**Searching among films with (001) faces that contain oxygen for a wanted electron affinity**

The question here was which of the 12 films with (001) faces that contain oxygen reaches an electron affinity of 5.764 eV to within 0.200 eV. I used HSE06@PBE in GPAW and calculated the candidates one after the other. All structures were taken from an earlier relaxation with PBEsol. For each candidate, the band gap is known from earlier calculations, as shown in the following table.

```
candidate      crystal structure                    film  band gap (eV)
Ga2O3(001)                  C2/m                  11.3 Å            2.9
Al2Si2O7(001)               C2/c                  13.2 Å            6.6
AlGaO3(001)                 C2/m                  22.2 Å            3.7
SrWO4(001)                I4_1/a                   8.9 Å            6.3
CaO(001)               rock salt                  14.3 Å            4.3
SnO2(001)                 rutile                   9.6 Å            2.3
MgO(001)                       –  8 Å, Mg at the surface            5.1
Zn2Te3O8(001)               C2/c                  17.3 Å            4.8
SrO(001)               rock salt                  12.8 Å            3.8
LiInO2(001)             I4_1/amd                   9.3 Å            2.3
In2O3(001)                  C2/c                   5.3 Å            3.0
GeO2(001)               P4_12_12                   9.0 Å            3.8
```

I chose the next candidate based on earlier results for films with (001) faces that contain oxygen, where a larger band gap usually comes with a smaller electron affinity.

For Ga2O3(001), the first candidate, I got an electron affinity of 5.322 eV. To bring the result up, I went to SnO2(001), which has a smaller band gap (2.3 eV). Its result was 5.729 eV. So this is the crystal I was searching for, and I stopped at this point.